Which of 8 crystals that contain arsenic has a band gap of 1.30 eV, within 0.08 eV? We calculated the band gap one candidate at a time with HSE06 in VASP 6.6.1. We took structures that had already been relaxed with PBE. Below, each candidate is shown with its known mean atomic mass.

| candidate | mean atomic mass (u) |
|---|---|
| CaMgAsI (Pmm2) | 66.6 |
| Al2AsP (Cm) | 40.0 |
| InAs (NiAs type) | 94.9 |
| Ga5As4P (I-4m2) | 67.9 |
| Al12SbAs9P2 (Pm) | 49.2 |
| Mg3SbAs (Pmm2) | 53.9 |
| Al2GaAs2N (P3m1) | 47.9 |
| Al2Ga3Sb2As3 (R3m) | 73.1 |

Among crystals that contain arsenic, a higher mean atomic mass has mostly gone with a smaller band gap in earlier results, and this guides which candidate to try.

We started with Al12SbAs9P2, which gives 1.97 eV. Since the result is too high, we chose CaMgAsI, whose mean atomic mass is higher at 66.6 u, and obtained 1.76 eV. The value is above the target, and the next candidate therefore has a higher mean atomic mass. For Al2Ga3Sb2As3, with 73.1 u, the result is 0.31 eV. Joining the last two results by a straight line suggests a mean atomic mass of roughly 68.7 u. The closest remaining candidate is Ga5As4P, at 67.9 u, which yields 1.27 eV. The target, 1.30 eV, is thus matched within the tolerance, and the search ends with this crystal after four runs.